Wanted is the pressure at which the mean nearest-neighbour distance of W (bcc) comes to 2.733 Å, give or take 0.001 Å. The answer comes from calculations with r2SCAN in the unnamed code. The available settings are limited to 0, 2, 4 and 6 GPa.

The search begins at 0 GPa, which gives 2.744 Å.
So far the value is too high. It is known that pressure usually brings the atoms closer together. This points to 4 GPa as the next setting. The result is 2.733 Å.
This lies within the tolerance. The search ends after two runs.